Adjusting the strain along [100] under uniaxial stress to reach a target volume per atom in Sr2HfO4 (I4/mmm)

For Sr2HfO4 (I4/mmm), a volume per atom of 15.414 Å³ is wanted, with a tolerance of 0.020 Å³. The strain along [100] under uniaxial stress is changed from run to run, and the volume per atom is calculated each time with PBE in VASP 6.6.1. Calculations can be run only at the following settings: -2, -1, 0, +1 and +2 %.

At 0 %, the first run gives 15.513 Å³. A value that is too high has been obtained. As stretching a crystal usually gives it more volume, the next run is made at -2 %. This run yields 15.320 Å³. The next setting is found with a straight line through the last two runs, which meets the target at about -1.0 %. At -1 %, the nearest setting available, a value of 15.416 Å³ is obtained. The result is close enough to the target, 15.414 Å³, and no further runs are needed. In total, three runs were made.